The question is at which biaxial strain in the (001) plane the in-plane stress of Sr2Ti3PbO9 (P4/mmm) reaches 3.6 GPa, within 0.4 GPa. Calculations with PET-MAD-S 1.6 in UPET answer it. Runs are available only at -1, -0.5, +0.5 and +1 %.

At +0.5 %, the first run gives 1.7 GPa.

The last result was too low. The next setting was chosen on the side indicated by a known effect. That effect is that more stretching needs more tensile stress. With +1 %, the value is 3.4 GPa. The search finished after two runs. The last result is within the tolerance.